We determine, through calculations with PET-MAD-S 1.6 in UPET 0.3.1, the biaxial strain in the (001) plane at which the density of ZrTi2Pb3O9 (Pmm2) equals 7.703 g/cm³ within 0.005 g/cm³. Only the settings -1, 0, +1 and +2 % were available for the calculations, and any answer must be drawn from them.

Starting at 0 %, the calculation returns 7.798 g/cm³.

The value so far was too high. Because stretching a crystal usually lowers its density, the next run used +2 %, which gave 7.706 g/cm³.

The result falls within the tolerance, which ends the search after two runs.